Screening of crystals of two elements for a target longitudinal speed of sound

Which of 12 crystals of two elements has a longitudinal speed of sound of 3.3 km/s, within 0.2 km/s, is determined by calculating the longitudinal speed of sound for one candidate at a time with RPBE in VASP 6.6.1.

The table below lists the known mean atomic mass of each candidate.

| candidate | mean atomic mass (u) |
|---|---|
| RuAs2 (Pnnm) | 83.6 |
| GaP (zinc blende) | 50.3 |
| InSb (zinc blende) | 118.3 |
| AlRu (CsCl type) | 64.0 |
| RuGe (CsCl type) | 86.8 |
| RuSb2 (Pnnm) | 114.9 |
| SnTe (rock salt) | 123.2 |
| AlP (zinc blende) | 29.0 |
| SnO2 (rutile) | 50.2 |
| TiN (rock salt) | 30.9 |
| GaAs (zinc blende) | 72.3 |
| NbAs (I4_1md) | 83.9 |

A trend is known from earlier results for crystals of two elements: a higher mean atomic mass mostly goes with a lower longitudinal speed of sound. It is applied here to guide the choice. Calculation of the first candidate, TiN, yields 9.7 km/s. A higher mean atomic mass is sought because the last value is too high. The candidate SnTe (123.2 u) is taken and gives 3.4 km/s. A value of 3.4 km/s is obtained for SnTe, within the tolerance of the target, and the search is ended.